Search over the share of Cd replaced by Ba for a target density of CdO (rock salt)

We searched for the share of Cd replaced by Ba that brought the density of CdO (rock salt) to 7.4 g/cm³, within 0.1 g/cm³, using PET-OMAD-S calculations performed with UPET. The grid of settings comprised 0, 25, 50, 75 and 100 % only.

The first run, at 75 %, gave 6.4 g/cm³. The value was too low. To establish which way to proceed, a second run was carried out at 100 %, with the result 6.1 g/cm³. The direction was therefore reversed, and the run at 50 % gave 6.8 g/cm³. According to a linear estimate based on the last two runs, the target lay at about 7 %. The next run was therefore made at 0 %, giving 8.2 g/cm³. The straight line through the previous two runs crossed the target at about 29 %. At 25 %, the setting nearest to this, the value was 7.4 g/cm³. This agreed with the target of 7.4 g/cm³ within the tolerance, and no more runs were needed after five runs.

The table below lists the complete set of runs, ordered as they were carried out.

```
share replaced (%)	density (g/cm³)
75	6.4
100	6.1
50	6.8
0	8.2
25	7.4
```